This entry records a search among 12 crystals of three elements for one with a shear modulus of 86 GPa, within 5 GPa. Candidates are calculated one after another with PET-OMat-S, using UPET.

Previously calculated values of the volume per atom are as follows for each candidate.

| candidate | volume per atom (Å³) |
|---|---|
| TiMoN2 (P312) | 9.912 |
| Si5PbC6 (P3m1) | 11.682 |
| TaVNi6 (P2_1/m) | 11.744 |
| TaNbGa6 (P4/mmm) | 16.063 |
| La2GaIn (P4/mmm) | 28.964 |
| LaLu3S4 (Pm-3m) | 21.058 |
| NbV2Al (Ama2) | 15.210 |
| LiCu4S4 (P-3m1) | 16.135 |
| Al2Cu5Rh (R-3m) | 12.717 |
| Ti2BC (P2_1/m) | 10.618 |
| Ta4NiPt (I422) | 16.729 |
| CdCuO2 (P4/mmm) | 11.871 |

For crystals of three elements, previous results suggest that the shear modulus is mostly lower when the volume per atom is larger, and the candidates are chosen with this in mind. Starting with TaNbGa6, the result is 78 GPa. The result falls short of the target, so a crystal with a smaller volume per atom is needed. Al2Cu5Rh, with 12.717 Å³, gives 32 GPa. Al2Cu5Rh goes against the expected trend, moving the result away from the target. Other factors besides the volume per atom must matter. As the result is too low, the search moves to a smaller volume per atom, choosing TiMoN2 (9.912 Å³). This gives 182 GPa. On a linear estimate, the target corresponds to a volume per atom near 11.707 Å³. Among the remaining crystals Si5PbC6 is closest, at 11.682 Å³, and its result is 134 GPa. The last two results, joined by a straight line, reach the target at a volume per atom of approximately 13.452 Å³. The next candidate is therefore CdCuO2 (11.871 Å³), giving 31 GPa. Since this lies below the target, the next candidate is TaVNi6, with a smaller volume per atom of 11.744 Å³. It gives 88 GPa. The search ends with TaVNi6, whose value of 88 GPa meets the target of 86 GPa. In total, six runs were made.